Which of 13 crystals of space group I-42m that contain selenium has a density of 5.412 g/cm³ within 0.090 g/cm³? To answer this, the density was calculated candidate by candidate using PET-OMat-S in UPET.

For all candidates, the mean atomic mass is already known and is given in the following table.

```
candidate,mean atomic mass (u)
Au3AsSe4,122.7
GaAgHg2Se4,111.8
Mg2GaAgSe4,67.8
In4GeSb2Se,106.8
MgAl2Se4,56.3
MgIn2Se4,81.4
MgGa2Se4,68.5
AlInTl2Se4,108.3
LiInCd2Se4,82.8
CdCu2SnSe4,84.3
CdAg2GeSe4,89.6
GaCu2AgSe4,77.6
CaCu2GeSe4,69.5
```

Within crystals of space group I-42m that contain selenium, earlier results link a higher mean atomic mass to a higher density in most cases. The candidates were chosen on this basis.

The first candidate is GaAgHg2Se4, with a density of 6.574 g/cm³.

This is above the target, so a crystal with a lower mean atomic mass was chosen next: CdAg2GeSe4, whose mean atomic mass is 89.6 u. It gives 5.440 g/cm³.

This crystal meets the criterion, and the search stops here.